**Adjusting the volume per atom of MgZn3Te4 (Amm2) by biaxial strain in the (001) plane**

This section describes a search for the biaxial strain in the (001) plane that brings the volume per atom of MgZn3Te4 (Amm2) to 31.188 Å³, within 0.030 Å³. All runs use PET-OMat-S in UPET 0.3.1. The set of admissible settings is restricted to -0.75, 0, +0.75 and +1.5 %.

An initial calculation at 0 % yields 30.814 Å³. The present value is too low. As stretching a crystal usually gives it more volume, the appropriate next setting is +0.75 %. The calculation at this setting gives 30.994 Å³. A linear estimate based on the last two results places the target near +1.56 %. The run is made at the closest available setting, +1.5 %, and yields 31.172 Å³. This result is within the tolerance, and the search ends after three runs.